Screening crystals that contain beryllium for a target band gap

This section searches 14 crystals that contain beryllium for one with a band gap of 0.98 eV, within 0.20 eV, calculating one candidate at a time with PBEsol in Quantum ESPRESSO 7.5. For each candidate, earlier calculations provide the formation energy:

```
candidate   structure  formation energy (eV/atom)
ZnBeS2          I-42d                       -0.96
La2Be3As4       P-6m2                       -0.54
Be4CdSe2S3        R3m                       -0.81
BeCdSeS          Pmm2                       -0.69
BeS         rock salt                       -0.62
BeFeCoSi        F-43m                       -0.58
BeSe         wurtzite                       -0.81
Be4CdS5           R3m                       -0.93
Zn3Be2Se4S      I-4m2                       -0.73
Be3CdTe4        P-43m                       -0.30
ZnBe2CdO4          Pm                       -1.88
MgBeSe2          P3m1                       -0.90
MgBe2B2O6        Pnnm                       -2.44
Mg3Be2O5         Imm2                       -2.62
```

Earlier results for crystals that contain beryllium show that those with a higher formation energy mostly have a smaller band gap. This guides the choice of candidates.

1. First comes La2Be3As4, whose band gap comes out as 0.00 eV.
2. With the value below the target, ZnBeS2 is tried next for its lower formation energy of -0.96 eV/atom. The result is 2.97 eV.
3. Next is BeCdSeS, with a formation energy of -0.69 eV/atom, closest among the remaining candidates to the estimate of -0.68 eV/atom from a straight line through the last two results. It gives 1.48 eV.
4. For BeFeCoSi, chosen for its higher formation energy of -0.58 eV/atom after a result that was too high, the calculation gives 0.00 eV.
5. Too low. Moving to a lower formation energy, the next choice is BeS (-0.62 eV/atom), which yields 0.97 eV.

This is the crystal that was looked for, and the search ends here.